### Adjusting the strain along [110] under uniaxial stress to bring MgSiP2 (I-42d) to a target band gap

Search for the strain along [110] under uniaxial stress that brings the band gap of MgSiP2 (I-42d) to 1.655 eV, within 0.009 eV, using r2SCAN calculations in the unnamed code. The available settings are -2, -1, 0, +1 and +2 %. No runs are possible between or beyond them.

Run 1, at 0 %, gives 1.617 eV. The value is too low, but a single run gives no direction. Tried −2 % next and got 1.702 eV. Drawing a straight line through the last two points puts the target near −0.9 %. The closest setting on offer is −1 %. Result: 1.661 eV. This is close enough to 1.655 eV, so the search ends here, after three runs.